The task is to find which of 13 crystals of space group P-43m has a Young's modulus of 34.9 GPa, within 4.0 GPa. The Young's modulus is calculated for one candidate at a time, with MACE-MPA-0 in MACE 0.3.16.

Previous calculations provide the mean nearest-neighbour distance of all candidates. The table below lists them.

| candidate | mean nearest-neighbour distance (Å) |
|---|---|
| Rb4HfSe4 | 2.9752 |
| In7Ag4Sn | 2.9145 |
| Sc4Pd3PtSb4 | 2.7453 |
| Ga4AsP3 | 2.4018 |
| Al4AsP3 | 2.3929 |
| NaLi4Ag3S4 | 2.6243 |
| Y2Mg3Bi4 | 3.0219 |
| ZrTi3Pd4Sn4 | 2.6913 |
| Y2Mg3Sb4 | 2.9648 |
| In4AsP3 | 2.6022 |
| TaAu3S4 | 2.4365 |
| B4AsP3 | 1.9839 |
| GaIn3Sb4 | 2.7635 |

Among crystals of space group P-43m, a larger mean nearest-neighbour distance mostly goes with a lower Young's modulus. The search uses this to pick candidates.

1. Sc4Pd3PtSb4 is calculated first. It gives 104.6 GPa.
2. The result is too high. So the search turns to a larger mean nearest-neighbour distance. The choice is Y2Mg3Bi4, at 3.0219 Å. Its result is 12.9 GPa.
3. A linear estimate gives about 2.9555 Å for the mean nearest-neighbour distance. Among the remaining crystals, Y2Mg3Sb4 at 2.9648 Å is nearest. It gives 15.3 GPa.
4. The result is too low. So the search turns to a smaller mean nearest-neighbour distance. The choice is In7Ag4Sn, at 2.9145 Å. Its result is 33.8 GPa.

The target of 34.9 GPa is reached within the tolerance. This crystal is the answer, found after four runs.